**Searching crystals of space group Cm for a chosen density**

Which of 11 crystals of space group Cm had a density of 7.7 g/cm³, within 0.2 g/cm³? The density was calculated for one candidate at a time with PBE+D3(BJ) in the unnamed plane-wave code.

The table gives the mean atomic mass of each candidate, known in advance.

```
candidate    mean atomic mass (u)
Ga3Au3TeSe5                   110
Bi5SbTe8Se                    151
Ga3Te2Se                       91
Ta2CuP3F3                      64
W2SeS3                         90
Sn4Se5S3                       80
Ga6TeSe2S3                     67
TiSn3SeS7                      59
BiSbCl                        122
W4S3O5                         76
WTeS                          114
```

This rule held for crystals of space group Cm in earlier results: those with a higher mean atomic mass mostly had a higher density. It shaped the order of the search.

Ga3Te2Se was calculated first. Its density came to 5.4 g/cm³.

The result fell short, so a crystal with a higher mean atomic mass came next. BiSbCl, at 122 u, gave 6.6 g/cm³.

According to a linear estimate, the target corresponded to a mean atomic mass of about 150 u. The best match left was Bi5SbTe8Se, at 151 u, giving 7.7 g/cm³.

With that result, the search had found its crystal after three runs.